The task was to determine at which strain along [0001] under uniaxial stress Ga2O3 (R-3c) has a band gap of 3.821 eV to within 0.009 eV. I answered it with HSE06@PBE runs in GPAW. All structures used here had first been relaxed with PBE. My runs are restricted to a fixed set of settings, namely -1.2, 0, +1.2 and +2.4 %.

I started at 0 % and obtained 3.957 eV. The value is above the target. To find the direction, I tried +2.4 %, which gave 3.816 eV. The result lies within the tolerance of the target, so no further runs are needed.